### Tuning the minimum direct gap of ScAlGaInO6 (R3) by strain along [0001] under uniaxial stress

The task is to find the strain along [0001] under uniaxial stress at which the minimum direct gap of ScAlGaInO6 (R3) reaches 2.76 eV, within 0.01 eV. This is determined by calculations with PBE in VASP 6.6.1. Settings other than -3, -1.5, 0, +1.5 and +3 % cannot be run.

At 0 %, the calculated value is 2.90 eV. The value is too high, and the direction of change is not yet known, so a second run is made at +3 %, giving 2.76 eV. The result is within the tolerance, so no further runs are needed. Total: two runs.